## A search among sheets that contain hafnium for a prescribed electron affinity

This study searches 9 sheets that contain hafnium for an electron affinity of 5.093 eV within 0.020 eV. Each candidate is evaluated in turn with r2SCAN+D3(BJ) as implemented in VASP 6.6.1. For each candidate, the mean nearest-neighbour distance is already available from earlier calculations and is reported below.

| candidate | form | mean nearest-neighbour distance (Å) |
|---|---|---|
| ZrHf2TiSe8 | single layer | 2.615 |
| ZrHf2Te2S4 | 2 layers | 2.608 |
| HfTiSe2S2 | single layer | 2.496 |
| Hf2TiSe3S3 | 2 layers | 2.524 |
| ZrHfTiS6 | single layer | 2.470 |
| Hf4TiSnS12 | single layer | 2.504 |
| ZrHf3Se3S5 | single layer | 2.570 |
| ZrHf2Se2S4 | 2 layers | 2.565 |
| ZrHf4Se10 | single layer | 2.665 |

The choice of candidates is guided by the observation, from earlier results for sheets that contain hafnium, that a larger mean nearest-neighbour distance tends to coincide with a smaller electron affinity. We begin with Hf2TiSe3S3, for which the electron affinity is 5.469 eV. With the value too high, a larger mean nearest-neighbour distance is sought, and ZrHf2TiSe8 (2.615 Å) is selected. It returns 5.245 eV. Since the result lies above the target, the next candidate should have a larger mean nearest-neighbour distance. The choice is ZrHf4Se10 (2.665 Å), giving 4.999 eV. On the basis of the results obtained and the rule guiding the search, the sought crystal is expected to have a mean nearest-neighbour distance between 2.615 Å and 2.665 Å. None of the remaining untested candidates falls within this interval, and the search therefore ends without a match after three runs. The closest result was obtained for ZrHf4Se10, at 4.999 eV.